We ask at which biaxial strain in the (001) plane the volume per atom of WO3 (ReO3 type) reaches 14.067 Å³ within 0.040 Å³, and answer this with BLYP calculations in SIESTA. We compute this quantity only at -1.5, -0.75, 0, +0.75 and +1.5 %.

A first calculation at 0 % gives 14.458 Å³.

The value so far is too high. Since stretching a crystal usually gives it more volume, the next run uses -1.5 %, which gives 14.057 Å³.

This run satisfies the tolerance and completes the search.